For Cr2Al (I4/mmm), the pressure is sought that yields a volume per atom of 12.276 Å³, with a tolerance of 0.040 Å³. Answers are obtained from PET-OMat-S calculations carried out with UPET 0.3.1. The available runs are restricted to settings of 0, 2, 4 and 6 GPa.

At 0 GPa, the first result is 12.845 Å³. The value obtained so far is too high. Since pressure lowers the volume per atom, the next run used 4 GPa, which gave 12.267 Å³. With this result inside the tolerance, the search is complete after two runs in total.